At what biaxial strain in the (010) plane does the density of Ti5Nb2N7 (C2/m) come to 6.186 g/cm³, within 0.008 g/cm³? Calculations with PET-OMat-S in UPET provide the answer. Only a fixed set of settings could be run, namely 0, +0.75, +1.5 and +2.25 %.

My first calculation was made at +1.5 % and gave 6.074 g/cm³. It is known that stretching a crystal usually lowers its density. Because the current value was too low, this pointed to +0.75 % as the next setting, and the run there gave 6.130 g/cm³. A linear estimate from the last two results puts the target near 0.00 %. I used the closest available setting, 0 %, which gave 6.187 g/cm³. Since this value lies within the tolerance, no further runs were needed, and the search took three runs in total.